Screening crystals of four elements by elastic constant C11

Which of 13 crystals of four elements has an elastic constant C11 of 291.03 GPa, within 8.00 GPa? We calculate the elastic constant C11 for one candidate at a time, using PET-OMat-S in UPET 0.3.1.

Earlier calculations give the volume per atom for each candidate. They are listed in the table below.

| candidate | structure | volume per atom (Å³) |
|---|---|---|
| Ti2Fe4GeC | R-3m | 11.0 |
| V2CuAuTe4 | P-6m2 | 27.8 |
| ScTiBi2O6 | R3 | 13.3 |
| Al5Ga3B2As10 | R3m | 21.7 |
| Al3Fe3S4O4 | R3m | 14.0 |
| Al3CoNiRh | P4mm | 12.4 |
| TiNb4CN4 | R3m | 10.9 |
| VCd2BO6 | R3 | 11.8 |
| TiRu2BiO6 | R3 | 12.0 |
| AlIn2SbP2 | I4mm | 23.7 |
| AlCo2Ag2As | P3m1 | 15.3 |
| ScAlCdPt | F-43m | 18.0 |
| ZrSi4GeN8 | I-4 | 11.0 |

Among crystals of four elements, a larger volume per atom mostly goes with a lower elastic constant C11. This is known from earlier results. It guided my choice.

Our first candidate is V2CuAuTe4, with a calculated elastic constant C11 of 35.08 GPa. This is too low. So we pick a crystal with a smaller volume per atom: Al3Fe3S4O4, with 14.0 Å³. It gives 136.66 GPa. The result is below the target. The next candidate should have a smaller volume per atom. We choose Ti2Fe4GeC, at 11.0 Å³. It gives 287.40 GPa. The value is close enough to 291.03 GPa. This crystal is the answer.